# Screening crystals that contain hafnium by formation energy

There are 13 crystals that contain hafnium to choose from. We want one whose formation energy is -2.60 eV/atom, within 0.10 eV/atom, and we calculate one candidate at a time with PBEsol in GPAW 26.7.0.

The table below gives the mean atomic mass of each candidate, which is known in advance.

```json
[
  {"candidate": "ZrHfSiGe (P2_1/m)", "mean atomic mass (u)": 92.61},
  {"candidate": "HfNb2MoN4 (P2/m)", "mean atomic mass (u)": 64.53},
  {"candidate": "ZrHfSe4 (I-4m2)", "mean atomic mass (u)": 97.60},
  {"candidate": "NaHfNbPbO6 (F-43m)", "mean atomic mass (u)": 59.76},
  {"candidate": "ZrHfO4 (P4/mmm)", "mean atomic mass (u)": 55.62},
  {"candidate": "SrHfBi2Sb2 (Aem2)", "mean atomic mass (u)": 154.60},
  {"candidate": "Hf3AlN (Cmcm)", "mean atomic mass (u)": 115.29},
  {"candidate": "ZrHf3Re8 (P3m1)", "mean atomic mass (u)": 176.36},
  {"candidate": "HfNiSi4 (R-3m)", "mean atomic mass (u)": 58.25},
  {"candidate": "ZrHfTi2O8 (P-4m2)", "mean atomic mass (u)": 41.12},
  {"candidate": "ZrHfS4 (Pmmn)", "mean atomic mass (u)": 66.33},
  {"candidate": "HfWN2O2 (Pc)", "mean atomic mass (u)": 70.39},
  {"candidate": "ZrHf2Pb3O9 (Amm2)", "mean atomic mass (u)": 80.92}
]
```

Earlier results for crystals that contain hafnium show that those with a higher mean atomic mass mostly have a higher formation energy. We use this to guide the choice. The search opens with SrHfBi2Sb2, whose formation energy turns out to be -0.32 eV/atom. Too high. To bring the value down, we move to a lower mean atomic mass. The next candidate is HfWN2O2 with 70.39 u, and it gives -1.82 eV/atom. That is too high, so next we pick a crystal with a lower mean atomic mass: ZrHfTi2O8, at 41.12 u. It gives -3.21 eV/atom. A linear estimate from the last two results points to a mean atomic mass of about 53.97 u. Among the remaining crystals, ZrHfO4 is closest at 55.62 u, and it yields -3.51 eV/atom. This is a setback. ZrHfO4 lands further from the target, contrary to the rule of thumb, which shows that the mean atomic mass is not the only factor. We keep searching. We are below the target, so the next crystal should have a higher mean atomic mass. ZrHfS4 fits, with 66.33 u, and gives -1.40 eV/atom. The last two results define a straight line. It reaches the target at a mean atomic mass of roughly 60.24 u, so we take NaHfNbPbO6, with 59.76 u. The result is -2.54 eV/atom. The result lies within the tolerance, so we have found the crystal we wanted after six runs.